The question is which biaxial strain in the (10-10) plane brings the mean nearest-neighbour distance of K2PdC2 (P-3m1) to 2.111 Å, within 0.002 Å. Calculations with PBE in CP2K answer it. Runs are possible only at -2.25, -1.5, -0.75 and 0 %.

First setting: 0 %. Result: 2.132 Å. The value so far is too high. It is known that stretching a crystal usually moves its atoms apart. This points to -1.5 %. The run there gave 2.111 Å. This matches the target within the tolerance. The search ends here.